### Setting the density of ZrN (rock salt) through the biaxial strain in the (001) plane

The task was to find, by calculation with r2SCAN in VASP 6.6.1, the biaxial strain in the (001) plane at which ZrN (rock salt) has a density of 7.123 g/cm³ within 0.020 g/cm³. Keep in mind that we can run it at -1, 0, +1 and +2 %, and at no other setting.

At 0 %, the first calculation gave 7.238 g/cm³. Up to now the value is too high. It is known that stretching a crystal usually lowers its density. Following that, the search moves on to +2 %, where the result is 7.014 g/cm³. The linear estimate from the two latest runs is about +1.0 %. At +1 %, the nearest setting available, the result was 7.126 g/cm³. That meets the target within the tolerance, so there was no need to go further. In all, the search used three runs.

The runs described so far are listed below in the order they were made.

| strain (%) | density (g/cm³) |
|---|---|
| 0 | 7.238 |
| 2 | 7.014 |
| 1 | 7.126 |